Control of the pressure of SiO (zinc blende) by volume per atom

The question was at which volume per atom the pressure of SiO (zinc blende) comes to 0.6 GPa, within 0.3 GPa. We answered it with PBE calculations in VASP. No setting other than 13.836, 14.125, 14.413 and 14.702 Å³ is accessible to the calculations.

The starting point was 14.125 Å³, which gave 1.3 GPa. So far the result is too high. It is known that a smaller volume means a higher pressure. The search therefore moves to 14.702 Å³. There the value is −1.2 GPa. From the last two runs, a linear estimate puts the target at about 14.29 Å³. The run at the nearest setting, 14.413 Å³, yielded 0.0 GPa. No available setting meets the tolerance. The results for 14.125 Å³ and 14.413 Å³, two adjacent settings, lie on either side of 0.6 GPa. The better of these is 14.413 Å³, giving 0.0 GPa. Interpolating linearly between them, the target would be reached at about 14.28 Å³.